### Which of the crystals of four elements has the wanted band gap

The aim is to find, among 10 crystals of four elements, one with a band gap of 0.62 eV, within a tolerance of 0.08 eV. The calculations use PBEsol in ABINIT 10.8.3 and are done one candidate at a time. We already have the mean nearest-neighbour distance of every candidate from earlier calculations. These values are:

```
candidate	structure	mean nearest-neighbour distance (Å)
ZnGaNO	Pmc2_1	1.92
AlGa3AsP3	Amm2	2.37
Cd5SnSe4S2	P3m1	2.61
Sc3Ga2InN6	P2/m	2.19
ScAlIn2N4	R-3m	2.20
BaSrHf2O6	I-42m	2.20
CaSc2Te2Se2	P2/m	2.75
Ba2TiSnO6	Pmm2	2.13
LiYAgP2	Pmmm	2.50
NbAlMoC	P-6m2	2.30
```

We rely on a trend seen in earlier results for crystals of four elements. Those with a larger mean nearest-neighbour distance mostly have a smaller band gap.

We start with CaSc2Te2Se2. Its band gap is 0.34 eV. Too low. Moving to a smaller mean nearest-neighbour distance, the search takes Cd5SnSe4S2, at 2.61 Å, which returns 0.60 eV. So this is the crystal that was looked for, and no further candidates need to be checked.